We are looking among 14 crystals that contain silicon for one with a minimum direct gap of 4.132 eV, give or take 0.200 eV. Candidates are calculated one by one with LDA in CP2K. The table gives the mean atomic mass of each candidate, which is known in advance.

```
candidate	structure	mean atomic mass (u)
SiC	wurtzite	20.0
Si7Ge	Amm2	33.7
SiGe2C3	P3m1	34.9
ZnSiN2	P3m1	30.4
Si2SnC3	I-4m2	35.2
CdSiAs2	I-42d	72.6
Si4Ge5Sn	I-4m2	59.4
Si3Ge12Sn	Pm	67.2
Si5PbC6	P3m1	35.0
Zn2SiGeP4	Pc	44.4
ZnSiO3	R32	28.3
CdAg2SiTe4	I-42m	108.3
ScInSiSnO7	P1	38.1
Si3N4	I-43d	20.0
```

The choice is guided by earlier results for crystals that contain silicon, where a higher mean atomic mass usually came with a smaller minimum direct gap. Starting with Zn2SiGeP4, we get a minimum direct gap of 1.256 eV. The result is below target, so a lower mean atomic mass is called for. SiC has 20.0 u and comes out at 3.986 eV. This is the crystal we were looking for, so the search stops after two runs.